The task: find, among 10 crystals of space group C2 that contain sulfur, a crystal whose Debye temperature equals 299 K to within 10 K. PET-MAD-S 1.6 calculations in UPET handle one candidate at a time.

From earlier calculations we already know the volume per atom of every candidate. The table collects these values.

| candidate | volume per atom (Å³) |
|---|---|
| Nb4P4Se3S | 17.1 |
| Al2In2SeS5 | 20.3 |
| In2Au2SeS3 | 25.1 |
| In2Ag2SeS3 | 25.3 |
| Cd4Hg2Te4SeS | 32.6 |
| Ga2Cu2TeS3 | 20.6 |
| In2Cu2SeS3 | 22.0 |
| CuAg5As2S8 | 21.9 |
| Nb4P4SeS3 | 16.6 |
| CdCu2SnSe2S2 | 22.8 |

Earlier results for crystals of space group C2 that contain sulfur show that those with a larger volume per atom mostly have a lower Debye temperature. We use this to guide the choice.

The search begins with CuAg5As2S8 and obtains 199 K. The value lies below the target, so the next candidate has a smaller volume per atom: Nb4P4SeS3 at 16.6 Å³, giving 450 K. Fitting a straight line to the last two results places the target at a volume per atom of about 19.8 Å³. Al2In2SeS5, at 20.3 Å³, is the closest of those left, and its result is 351 K. We need a larger volume per atom and take Ga2Cu2TeS3, with 20.6 Å³. It returns 304 K. That matches the target 299 K within the tolerance, and the search stops at this crystal after four runs.